For Zn2Al3InO8 (Cm), we search for the biaxial strain in the (010) plane that gives a density of 5.12 g/cm³ within 0.01 g/cm³, using SevenNet-0 in SevenNet 0.13.0. For this question, the data set offers runs at -4.5, -3, -1.5 and 0 % and nowhere else.

Starting at 0 %, the calculation gives 4.98 g/cm³. So far the result is too low. Because stretching a crystal usually lowers its density, the next run uses −3 % and obtains 5.12 g/cm³. With this result inside the tolerance, the search is complete.